**Volume per atom of ZrPb2 (P2_1/m) versus share of Zr replaced by Hf: search for a target value**

The volume per atom of ZrPb2 (P2_1/m) should reach 25.22 Å³, within 0.02 Å³. The share of Zr replaced by Hf needed for this is found by r2SCAN calculations in the unnamed code. Only the settings 0, 25, 50, 75 and 100 % are accessible to the calculations.

At 0 %, the first run yields 25.43 Å³. With the value of the first run too high at the extreme setting, the search can proceed in one direction only. It continues with 25 %, giving 25.33 Å³. Fitting a straight line to the last two runs puts the target near 52 %. At 50 %, the nearest available setting, the result is 25.23 Å³. This lies within the tolerance, and the search is complete.